At what share of Al replaced by B does AlN (wurtzite) have a density of 3.470 g/cm³, within 0.020 g/cm³? This is determined by calculation, using MACE-MPA-0 in MACE. Only the settings 0, 12.5, 50, 75 and 100 % are available for calculation.

We began at 0 %, which gives 3.187 g/cm³. Starting from an extreme setting produced a value that is too low, so every remaining candidate lies on the opposite side. Running 50 % next yields 3.385 g/cm³. Drawing a straight line through the two most recent results puts the target near 71 %. At 75 %, the closest available setting, the result is 3.429 g/cm³. On a linear estimate the target lies at roughly 98 %, so the next run was at 100 %. It gives 3.521 g/cm³. The search ends without a match. Settings 75 % and 100 % are adjacent and bracket the target of 3.470 g/cm³, yet both fall outside tolerance. 75 % comes closest with 3.429 g/cm³, and linear interpolation places the target at roughly 86 %.